Here is how I searched 8 crystals of space group Pmm2 that contain platinum for a density of 13.5 g/cm³, within 0.1 g/cm³. The runs used LDA in the unnamed plane-wave code, one candidate at a time.

For guidance I used the mean atomic mass, which is known for all of them:

| candidate | mean atomic mass (u) |
|---|---|
| MnFe2Ni5Pt4 | 103 |
| Ti2TaNi6Pt3 | 101 |
| Ti2TaCu6Pt3 | 104 |
| NiCu7Ag2Pt2 | 92 |
| Fe2CoNi5Pt4 | 104 |
| Ti2TaCo6Pt3 | 101 |
| Fe2Ni5PdPt4 | 108 |
| Ti2TaPt3Rh6 | 123 |

Among crystals of space group Pmm2 that contain platinum, a higher mean atomic mass mostly goes with a higher density. That guides the choice here.

I started with Fe2Ni5PdPt4, which gave 14.6 g/cm³.

The value was too high, so the next candidate needed a lower mean atomic mass. Ti2TaNi6Pt3 has 101 u. Its result was 13.5 g/cm³.

This one fits, so I stopped here.